Calculations with PET-OMAD-S in UPET 0.3.1 are used to identify, among 12 crystals of space group Pm, a crystal with a maximum zone-centre phonon frequency without LO shift of 387.5 cm⁻¹, within 20.0 cm⁻¹. Candidates are taken one at a time.

For each candidate, the mean atomic mass is known in advance. The values are:

\begin{tabular}{lr}
\hline
candidate & mean atomic mass (u) \\
\hline
Zr3HfSi4 & 70.56 \\
Pt2Ir2Si3Ge & 116.44 \\
MgZnCd2Te4 & 103.11 \\
Sc2ZnSnN4 & 41.25 \\
Si5Sn3 & 62.07 \\
Al2Ga2SbN3 & 44.65 \\
AlGaIn6N8 & 56.11 \\
Si3Ge2SnC2 & 46.53 \\
AlGaIn6P8 & 64.59 \\
Zr3TiSi4 & 54.23 \\
SiGe5P8 & 45.64 \\
AlGaIn6As8 & 86.56 \\
\hline
\end{tabular}

Previous results for crystals of space group Pm show mean atomic mass and maximum zone-centre phonon frequency without LO shift varying in opposite directions in most cases, those with a higher mean atomic mass having a lower maximum zone-centre phonon frequency without LO shift. This was used to direct the search.

For the first candidate, AlGaIn6As8, the maximum zone-centre phonon frequency without LO shift comes out as 327.4 cm⁻¹. The result lies below the target, so AlGaIn6P8, whose mean atomic mass is lower at 64.59 u, is calculated next. It yields 406.7 cm⁻¹. Its value lies within the tolerance, and it is thus the crystal sought.